## Adjusting strain along [010] under uniaxial stress to reach a target volume per atom in WO3 (P2_1/c)

For WO3 (P2_1/c), we look for the strain along [010] under uniaxial stress that gives a volume per atom of 13.46 Å³ within 0.03 Å³. The volume per atom is calculated with PBEsol, using VASP. For this question, the set of allowed settings is fixed: -4.5, -3, -1.5 and 0 %.

Run 1 is at 0 % and gives 13.63 Å³. At this point the result is too high. It is known that stretching a crystal usually gives it more volume. Applying this, the next setting is −3 %, and the run gives 13.22 Å³. A straight line through the last two runs reaches the target at about −1.2 %. The nearest available setting is −1.5 %, and it gives 13.45 Å³. This result is within the tolerance, and the search ends after three runs.

The following table summarizes every run above, listed in the sequence in which it was done.

\begin{tabular}{lr}
\hline
strain (\%) & volume per atom (Å³) \\
\hline
0 & 13.63 \\
-3 & 13.22 \\
-1.5 & 13.45 \\
\hline
\end{tabular}